At which biaxial strain in the (001) plane does Sn2TeSe (Amm2) have an in-plane stress of -2.924 GPa, within 0.400 GPa? Calculations with PBE+rVV10L in VASP 6.6.1 provide the answer. Runs exist for -3, -1.5, +1.5 and +3 % and for no other settings, so the question has to be answered on this grid.

We start at -1.5 % and obtain -1.921 GPa. As more stretching needs more tensile stress, and the present value is too high, the search moves towards -3 %. With this setting we obtain -3.967 GPa. The search therefore ends without a setting that reaches the target within the tolerance. The results for -3 % and -1.5 %, which sit next to each other in the range, bracket the target of -2.924 GPa, but both lie outside the tolerance. The best we can report is -1.5 %, with -1.921 GPa, and a linear interpolation places the target at roughly -2.2 %.